### Band gap of Si3Ge3N8 (Pm) as a function of biaxial strain in the (001) plane

For Si3Ge3N8 (Pm), the band gap is to be brought to 2.855 eV, within 0.020 eV, by choice of biaxial strain in the (001) plane. Each run is a calculation with PBE in VASP. Runs can be carried out at -1.6, -0.8, 0, +0.8 and +1.6 % and at no other setting.

The first run, at -1.6 %, gives 3.264 eV. The first run used a setting at one end of the range, and its value was too high. Only settings on one side remain, so the next run uses 0 %. It gives 3.115 eV. The last step went the right way but not far enough, so the next run is at +0.8 %, further on. It gives 2.993 eV. The linear estimate from the last two runs is about +1.70 %. The next run is at the nearest setting, +1.6 %, and gives 2.854 eV. The result lies within the tolerance, and the search stops here, after four runs.